## Adjustment of strain along [001] under uniaxial stress to reach a specified density for Ga4SbAs3 (Cm)

A target density of 5.26 g/cm³ for Ga4SbAs3 (Cm), within 0.01 g/cm³, is approached by varying the strain along [001] under uniaxial stress, with each run computed using r2SCAN in the unnamed plane-wave code. Calculations were restricted to -1.5, 0, +1.5 and +3 %.

At 0 %, a value of 5.36 g/cm³ is obtained.

The current value was too high. Given that stretching a crystal usually lowers its density, a run at +3 % was carried out, and 5.26 g/cm³ was found.

The tolerance is therefore satisfied, and the search was completed after two runs.